### HfGe2 (Cmcm): setting the mean nearest-neighbour distance by changing the biaxial strain in the (001) plane

This search looks for the biaxial strain in the (001) plane at which the mean nearest-neighbour distance of HfGe2 (Cmcm) comes to 2.6640 Å, within 0.0005 Å. Each run uses r2SCAN in VASP 6.6.1. Only the values -1, -0.5, 0, +0.5 and +1 % can be sampled in the calculations.

At 0 %, the first run gives 2.6659 Å.
The value is too high at this point. We moved to -1 %, since stretching a crystal usually moves its atoms apart. The new value is 2.6615 Å.
From a straight line through the last two points, the target lies at about -0.43 %. The run at -0.5 % gives 2.6637 Å.
This is within the tolerance of the target. The search ends here.